Crystals of space group P3m1 screened for Fermi velocity

Which of 10 crystals of space group P3m1 has a Fermi velocity of 4.7 ×10⁵ m/s, within 0.3 ×10⁵ m/s? The Fermi velocity is calculated with SCAN in VASP, one candidate at a time. Before the property calculations, each structure was relaxed with r2SCAN.

The mean atomic mass of each candidate is known in advance:

| candidate | mean atomic mass (u) |
|---|---|
| CuAg2Sn | 99.5 |
| TaNbCN | 75.0 |
| InBSb2 | 92.3 |
| InAg2Au | 131.9 |
| Ag2AuSn | 132.9 |
| HfMoCN | 75.1 |
| TiMoN2 | 43.0 |
| Ag2PdSn | 110.2 |
| InAuSb2 | 138.8 |
| In2CO | 64.4 |

Earlier results show a trend for crystals of space group P3m1. Those whose mean atomic mass is higher mostly have a higher Fermi velocity, and this guides the selection. First, TaNbCN is calculated. Its Fermi velocity is 3.9 ×10⁵ m/s. Below target, so the search moves to HfMoCN, with a higher mean atomic mass (75.1 u), and obtains 3.5 ×10⁵ m/s. Contrary to the rule of thumb, HfMoCN lies further from the target than the previous candidate. The mean atomic mass evidently does not decide the outcome alone, and the search goes on. To bring the value up, InBSb2 is chosen for its higher mean atomic mass of 92.3 u. It yields 4.6 ×10⁵ m/s. This is the crystal the search was looking for.